Goal: a formation energy of -0.3636 eV/atom, with a tolerance of 0.0300 eV/atom. Candidates: 12 crystals of space group Cc that contain phosphorus. Method: PBEsol in the unnamed code, one crystal per run. Below, the mean nearest-neighbour distance of each candidate, taken from earlier calculations.

| candidate | mean nearest-neighbour distance (Å) |
|---|---|
| Ga3AsP2 | 2.37 |
| CdSnAsP | 2.55 |
| CdPbAsP | 2.58 |
| Ga2InAsP2 | 2.41 |
| SiGe5P8 | 2.30 |
| GaIn2AsP2 | 2.44 |
| Al3AsP2 | 2.38 |
| MnFeP2 | 2.22 |
| In3AsP2 | 2.56 |
| ZnSnAsP | 2.42 |
| AlGaInAs2P | 2.43 |
| TiGeP2O | 1.99 |

Among crystals of space group Cc that contain phosphorus, those with a larger mean nearest-neighbour distance mostly have a higher formation energy, according to earlier results. The choice follows that.

Starting with Ga2InAsP2 gives -0.3038 eV/atom. The last result is above the target, so the search moves to a smaller mean nearest-neighbour distance. Ga3AsP2, with 2.37 Å, gives -0.3757 eV/atom. Done in two runs: this crystal is the one that was looked for.